We have 11 crystals of three elements and want one whose mean nearest-neighbour distance is 2.2621 Å, plus or minus 0.0200 Å. One candidate at a time, we calculate it with SevenNet-0 in SevenNet 0.13.0.

The table gives the mean atomic mass for each candidate, which we have already.

```
candidate	mean atomic mass (u)
KZnF3 (cubic perovskite)	32.29
AlGa2As3 (Imm2)	65.20
LuTaS4 (P-4m2)	80.69
Mn3Al3Co2 (P-6m2)	45.45
Ca4Sb2O (I4/mmm)	59.98
Ti2SnO6 (C2)	34.49
Si4Ge3C (P3m1)	42.78
Zr3Hf2N5 (I4/mmm)	70.07
HfAu7Pt (Imm2)	194.71
TlBiF4 (P-42_1m)	81.56
Cu2GeTe3 (Imm2)	97.09
```

We can lean on what is known for crystals of three elements. There, those with a higher mean atomic mass have mostly shown a larger mean nearest-neighbour distance, and this guides the choice.

1. Let's begin with Ti2SnO6. Its mean nearest-neighbour distance is 1.8369 Å.
2. We're under the target, so the next candidate should have a higher mean atomic mass. Cu2GeTe3 has 97.09 u, and it comes out at 2.5881 Å.
3. Fitting a straight line through the last two results gives a mean atomic mass near 69.92 u. We pick Zr3Hf2N5, at 70.07 u, the nearest one left, and get 2.2629 Å.

This result falls within the tolerance, which makes this crystal the one being looked for.